I ran PBEsol in Quantum ESPRESSO to find the biaxial strain in the (0001) plane at which SnPbSeS (R3m) reaches a strain normal to the plane of -0.996 %. The tolerance was 0.200 %. The settings available to me are -1.6, -0.8, +0.8 and +1.6 %, and nothing in between.

The first run, at -0.8 %, gives 0.863 %.

The current value is too high. The relevant fact here is that a crystal that is stretched in a plane usually gets thinner across it. Following it, the next setting is +1.6 %. That run gives -1.749 %.

A straight line through the last two runs reaches the target at about +0.91 %. The nearest available setting is +0.8 %, which gives -0.873 %.

That result meets the target within the tolerance. No further runs are needed.